## Searching crystals of space group P4/mmm that contain fluorine for a target formation energy

The task: find one of 9 crystals of space group P4/mmm that contain fluorine whose formation energy is -0.8879 eV/atom, within 0.0500 eV/atom. We calculate candidates one by one with PBEsol in ABINIT 10.8.3.

We already know the volume per atom of every candidate from earlier calculations. Here they are.

| candidate | volume per atom (Å³) |
|---|---|
| CsWN2F | 14.28 |
| Ag2BrF | 18.96 |
| Tl2BrF | 30.05 |
| YH2F | 19.31 |
| Cs2BrF | 38.95 |
| Na2BrF | 20.58 |
| RbWN2F | 13.44 |
| In2BrF | 28.93 |
| KWN2F | 12.96 |

For crystals of space group P4/mmm that contain fluorine, earlier results link the two properties: when the volume per atom is larger, the formation energy is mostly lower. We choose candidates with this in mind.

1. Cs2BrF goes first. It gives -2.1633 eV/atom.
2. Too low. YH2F has a smaller volume per atom, 19.31 Å³. Its result is -1.5130 eV/atom.
3. This is too low. So we pick a crystal with a smaller volume per atom: KWN2F, with 12.96 Å³. It gives -0.9088 eV/atom.

This is the crystal we are looking for, so the search ends.